### Control of the mean nearest-neighbour distance of CdTe (wurtzite) through the strain along [1-100] under uniaxial stress

This section determines the strain along [1-100] under uniaxial stress at which CdTe (wurtzite) has a mean nearest-neighbour distance of 2.7911 Å, to within 0.0006 Å, using LDA calculations in CP2K 2026.2. Only a fixed set of settings could be run, namely -1, -0.5, 0, +0.5 and +1 %.

At −1 %, the first calculation yielded 2.7862 Å.

It is known that stretching a crystal usually moves its atoms apart. Because the current value was too low, this pointed to −0.5 % as the next setting, and the run there gave 2.7894 Å.

According to a linear estimate, the target lies at about −0.23 %. The run at 0 %, as close to this as the settings allow, gave 2.7926 Å.

This search found no suitable setting. For the neighbouring settings −0.5 % and 0 %, the results lie on either side of 2.7911 Å, each outside the tolerance. I take 0 %, at 2.7926 Å, as the closest, and linear interpolation suggests about −0.23 %.